One at a time, 10 nitrogen-doped crystals are calculated with PBEsol in VASP 6.6.1 until one has a substitution energy of 5.338 eV, within 0.100 eV. The table lists the change in volume per atom for each candidate, taken from earlier calculations.

```
candidate	crystal structure	defect	change in volume (%)
LiGaO2	R-3m	N-doped, cell of 28 atoms	0.9
CoPdSO	R3m	N-doped, cell of 28 atoms	-0.4
VTl3S4	I-43m	N-doped, cell of 32 atoms	-2.6
TiSi3O8	Immm	N-doped, cell of 36 atoms	0.7
Be3CdSe3S	R3m	N-doped, cell of 32 atoms	-3.3
TiO2	Pnma	N-doped, cell of 24 atoms	1.5
KLaTa2O6	P4/mmm	N-doped, cell of 30 atoms	0.0
MgZnCdO3	P3m1	N-doped, cell of 24 atoms	0.1
HfIrRu2O8	Immm	N-doped, cell of 24 atoms	0.6
MgZnO2	Pm	N-doped, cell of 32 atoms	0.6
```

For nitrogen-doped crystals, earlier results link a larger change in volume per atom with a higher substitution energy in most cases. That trend steers the choice of candidate.

The first candidate is N-doped MgZnCdO3, with a substitution energy of 4.362 eV.

That is too low, so next comes a crystal with a larger change in volume per atom: N-doped LiGaO2, at 0.9 %. It gives 5.208 eV.

Below the target, so the search moves to a larger change in volume per atom. N-doped TiO2, with 1.5 %, gives 5.277 eV.

That result meets the target of 5.338 eV, and the search stops after three runs.